Calculations with PBEsol in SIESTA 5.4.2 are used to find the strain along [001] under uniaxial stress that brings the volume per atom of TiTaC2 (C2/m) to 10.589 Å³, within 0.007 Å³. Calculations can be done at 0, +0.75, +1.5 and +2.25 % and at no other setting.

At 0 %, the first run gives 10.502 Å³. It is known that stretching a crystal usually gives it more volume. With the current value too low, the search continues at +1.5 %, which yields 10.594 Å³. This agrees with 10.589 Å³ to within the tolerance, and the search is complete.